## On the band gap of crystals of two elements and the choice of a crystal with a set value

The question is which of 11 crystals of two elements has a band gap of 1.9 eV, within 0.2 eV. The band gap is calculated with HSE06 in the unnamed code, one candidate at a time. The candidates are listed below together with their known mean atomic masses.

```
candidate             mean atomic mass (u)
LiC (Immm)                               9
AgI (rock salt)                        117
HgF2 (fluorite)                         80
TeO2 (Pbca)                             53
MnI2 (CdI2 type)                       103
SiO2 (P3_121)                           20
BaTe (P6_3/mmc)                        132
TiS2 (C2/m)                             37
HfO2 (P2_1/c)                           70
Li2Te (antifluorite)                    47
BN (zinc blende)                        12
```

The choice was guided by earlier results for crystals of two elements, in which a higher mean atomic mass usually accompanied a smaller band gap.

The search begins with TeO2, which gives 3.6 eV.

As the value is above the target, HgF2 is chosen next for its higher mean atomic mass of 80 u, and it gives 2.9 eV.

A linear estimate from the two latest results places the target near a mean atomic mass of 119 u. The nearest remaining crystal is AgI (117 u), which yields 1.9 eV.

Its result meets the target of 1.9 eV within the tolerance, which identifies it as the crystal sought.